Target: a density of 6.03 g/cm³ for TaMo3Se3S5 (P3m1), within 0.01 g/cm³. Parameter: biaxial strain in the (0001) plane. Method: r2SCAN+D3(BJ) in VASP 6.6.1. Runs are limited to 0, +1, +2 and +3 %.

A first calculation at 0 % yields 6.24 g/cm³. So far the value is too high. It is known that stretching a crystal usually lowers its density. The next setting is therefore +1 %, which gives 6.14 g/cm³. A linear estimate from the last two points puts the target near +2.1 %. The run at +2 %, the closest available setting, gives 6.04 g/cm³. This meets the target of 6.03 g/cm³ within the tolerance, and the search stops here.